We look for a crystal among 10 crystals that contain phosphorus whose formation energy is -0.515 eV/atom, to within 0.009 eV/atom. Each candidate is calculated in turn, using PW91 in GPAW.

Each candidate's mean atomic mass is already known. The table below shows these values.

<table>
<tr><th>candidate</th><th>mean atomic mass (u)</th></tr>
<tr><td>GaInP2 (P3m1)</td><td>62</td></tr>
<tr><td>Mg3AsP (Cmme)</td><td>36</td></tr>
<tr><td>Al2AsP (R3m)</td><td>40</td></tr>
<tr><td>Ga2InP3 (P3m1)</td><td>58</td></tr>
<tr><td>AlGaInP3 (Imm2)</td><td>51</td></tr>
<tr><td>NbP4 (P4/mmm)</td><td>43</td></tr>
<tr><td>Mg6As3P (R-3m)</td><td>40</td></tr>
<tr><td>Ga5InSbAs2P3 (Pm)</td><td>69</td></tr>
<tr><td>AlGaSbP (R3m)</td><td>62</td></tr>
<tr><td>Al2Ga4As5P (Cm)</td><td>62</td></tr>
</table>

Among crystals that contain phosphorus, a higher mean atomic mass mostly goes with a higher formation energy. The search uses this rule to choose the next candidate.

We start with Ga5InSbAs2P3. The calculation gives -0.305 eV/atom. This is too high. A crystal with a lower mean atomic mass is next: NbP4, with 43 u. It gives -0.287 eV/atom. The result for NbP4 runs against the rule. Clearly mean atomic mass is not the only factor. Because the result is too high, Mg3AsP is calculated next. Its mean atomic mass of 36 u is lower, and it yields -0.521 eV/atom. This crystal meets the requirement. The search ends after three runs.